You wanted to know which of the 9 crystals of space group Pmn2_1 has a minimum optical phonon frequency of 30.1 cm⁻¹, within 4.0 cm⁻¹. Since the minimum optical phonon frequency has to be calculated for one candidate at a time, I ran them one after another with PBEsol in GPAW 26.7.0.

For each candidate, the bulk modulus is known from earlier calculations. Here they are:

\begin{tabular}{lr}
\hline
candidate & bulk modulus (GPa) \\
\hline
FePI & 103.42 \\
AlCuTe2 & 55.09 \\
LiBiPCl & 30.85 \\
FeTeS & 132.87 \\
Rb4PCl & 9.01 \\
LiGaS2 & 42.55 \\
OsTeSe & 147.14 \\
RuAsP & 187.01 \\
CuBiPCl & 46.28 \\
\hline
\end{tabular}

Earlier results for crystals of space group Pmn2_1 show that those with a higher bulk modulus mostly have a higher minimum optical phonon frequency, and I used this to guide the choice.

The search began with FeTeS, at 126.8 cm⁻¹. Being too high, the result pointed to a crystal with a lower bulk modulus. That was Rb4PCl, at 9.01 GPa, with a result of 29.1 cm⁻¹. That matches 30.1 cm⁻¹, so this crystal is the one the search was after.